We searched 10 silver-doped crystals for one with a change in volume per atom of 0.63 %, within 0.09 %, computing the change in volume per atom of each candidate in turn with PET-OMat-S in UPET.

For each candidate the distance to the site's neighbours is already known from earlier calculations:

| candidate | crystal structure | defect | mean distance to neighbours (Å) |
|---|---|---|---|
| MgCdSn2O6 | R3 | Ag-doped, cell of 40 atoms | 2.3358 |
| Mg2Zn3O5 | Imm2 | Ag-doped, cell of 30 atoms | 2.2508 |
| Mg3ZnO4 | Pm-3m | Ag-doped, cell of 32 atoms | 2.2694 |
| MgCN2 | R-3m | Ag-doped, cell of 64 atoms | 2.4374 |
| Ir | fcc | Ag-doped, cell of 27 atoms | 2.7820 |
| Al2Cu | CdI2 type | Ag-doped, cell of 27 atoms | 2.7766 |
| ScAuSi | P-6m2 | Ag-doped, cell of 24 atoms | 2.5427 |
| InTl | R-3m | Ag-doped, cell of 32 atoms | 3.3333 |
| FeCu2SnS4 | Fmm2 | Ag-doped, cell of 32 atoms | 2.5038 |
| Ni2Si | Pnma | Ag-doped, cell of 24 atoms | 2.6368 |

In earlier results for silver-doped crystals, the change in volume per atom was mostly smaller where the distance to the site's neighbours was larger. The search uses this as a guide.

For Ag-doped FeCu2SnS4, the first candidate, the change in volume per atom is 1.86 %.

Too high, so a larger distance to the site's neighbours was needed next. Ag-doped Ir, with a distance to the site's neighbours of 2.7820 Å, yields 0.63 %.

This is within the tolerance, so the crystal sought has been found after two runs.